Calculations with G0W0@PBEsol in VASP are used to find the biaxial strain in the (0001) plane at which the band gap of SiPbC2 (P3m1) equals 0.862 eV to within 0.020 eV. Prior to the calculations reported here, each structure was relaxed with PBE. Only the settings -3, -2, -1 and 0 % were available for the runs.

First, -1 % is tried, giving 1.112 eV. Since the value is too high and one run alone cannot show the direction, a second run follows at 0 %, giving 1.186 eV.

Going the other way, the next run is at -3 % and gives 0.853 eV. Since this result is close enough to the target of 0.862 eV, the search ends.